I searched 13 films that contain silicon for a minimum direct gap of 0.45 eV, allowing 0.10 eV either way, calculating one candidate at a time with r2SCAN in the unnamed plane-wave code. Here are the candidates with their mean nearest-neighbour distance, as found in earlier calculations:

```
candidate       crystal structure                    film  mean nearest-neighbour distance (Å)
Zn2SiO4(010)                 Pbam                   4.7 Å                               1.8126
Si2N2O(010)                Cmc2_1                   8.3 Å                               1.6401
CdSiBi2(110)                I-42d                  11.5 Å                               2.7232
LaTaSi2O8(100)              I-4m2                   3.4 Å                               1.7175
SiC(100)                     C2/m                  14.9 Å                               1.7322
Cu2SiSe3(010)                  Cc                  17.4 Å                               2.3079
Sc2TiSiO7(010)                 Cm                  13.0 Å                               1.7716
MgGa2SiN4(100)              I-42m                  11.4 Å                               1.8204
Cu2SiTe3(100)                Imm2                   4.2 Å                               2.4673
CaLi2SiO4(100)              I-42m                   7.5 Å                               1.7820
CdAg2SiS4(100)              I-42m                   8.3 Å                               2.2447
Si2CN4(010)                P2_1/m                   4.1 Å                               1.5105
Al4SiC2(11-20)                  –  7 Å, Si at the surface                               2.0286
```

Among films that contain silicon, the earlier calculations mostly pair a larger mean nearest-neighbour distance with a smaller minimum direct gap. I applied this rule only to films that contain silicon when choosing the next candidate.

I started with CaLi2SiO4(100), whose minimum direct gap came out as 4.21 eV.

The result was above the target, so the next run was Cu2SiTe3(100), with its larger mean nearest-neighbour distance of 2.4673 Å. It gave 0.88 eV.

Since the result was too high, the next candidate needed a larger mean nearest-neighbour distance. I chose CdSiBi2(110), with 2.7232 Å, and got 0.47 eV.

That matches the target of 0.45 eV within the tolerance, which makes this crystal the one sought. The search took three runs.